Which biaxial strain in the (001) plane brings the volume per atom of H6C6Br3N (P2_1/m) to 13.53 Å³, within 0.03 Å³? The answer is sought with rev-vdW-DF2 in Quantum ESPRESSO. Calculations are available only at the following settings: -3, -2, -1 and 0 %.

Starting at 0 %, the run gives 13.80 Å³.

The value so far is too high. Since stretching a crystal usually gives it more volume, the next run moves to −2 %, which gives 13.63 Å³.

From the last two runs, a linear estimate gives about −3.2 %. The closest available setting, −3 %, yields 13.46 Å³.

The search ends without a match. Settings −3 % and −2 % are neighbours, and their results enclose the target of 13.53 Å³, yet both miss the tolerance. Closest is −3 % at 13.46 Å³. Linear interpolation places the target near −2.6 %.